## Searching crystals with the spinel structure for a chosen minimum direct gap

Using HSE06@PBE in GPAW, we calculate the minimum direct gap of 8 crystals with the spinel structure one at a time until one reaches 2.923 eV, within 0.100 eV. The structures come from an earlier relaxation with PBEsol.

Below we list the mean atomic mass of the candidates, known beforehand.

```
candidate  mean atomic mass (u)
MgGa2O4                      33
Lu2CdSe4                    111
ZnGa2O4                      38
Na2WO4                       42
ZnIn2O4                      51
ZnAl2O4                      26
Zn2SiO4                      32
Mg2SnO4                      33
```

For crystals with the spinel structure, earlier results link a higher mean atomic mass to a smaller minimum direct gap in most cases. We let this steer the search. For Zn2SiO4, our first candidate, the minimum direct gap is 4.538 eV. That is too high, so we turn to a crystal with a higher mean atomic mass: ZnIn2O4, with 51 u. It gives 2.869 eV. That value matches the target, 2.923 eV, and the search ends after two runs.